Si2GeSnO8 (P2/m): adjusting biaxial strain in the (001) plane to reach a given mean nearest-neighbour distance

Target: a mean nearest-neighbour distance of 1.8506 Å for Si2GeSnO8 (P2/m), to within 0.0010 Å, by varying the biaxial strain in the (001) plane. Calculations were done with PBE in GPAW. The settings open to us are limited to -2.4, -1.2, 0, +1.2 and +2.4 %.

We started at -2.4 %, which gives 1.8354 Å.
Because stretching a crystal usually moves its atoms apart, a result that is too low calls for a move towards -1.2 %. That run gives 1.8394 Å.
From the last two runs, a linear estimate gives roughly +2.2 %. The run at +2.4 %, the closest available, yields 1.8568 Å.
Linearly, the target should lie near +1.1 %. The closest setting available is +1.2 %, and it gives 1.8502 Å.
This is close enough to 1.8506 Å, and the search ends after four runs.